LaHO (Fddd): setting the band gap by pressure

The aim is to find the pressure at which the band gap of LaHO (Fddd) reaches 3.026 eV, to within 0.010 eV. Calculations with HSE06 in the unnamed code are used for this. The crystal structures had been relaxed beforehand with PBE. Only the following settings can be calculated: 0, 3, 6, 9 and 12 GPa.

The first run, at 0 GPa, gives 3.247 eV. The first run used a setting at one end of the available range, and its value was too high. Only settings on one side therefore remain, and the next is 6 GPa, which gives 3.144 eV. A linear estimate from the last two runs puts the target near 12.9 GPa. The closest setting available, 12 GPa, gives 3.020 eV. The run at 12 GPa gives 3.020 eV, which meets the target of 3.026 eV.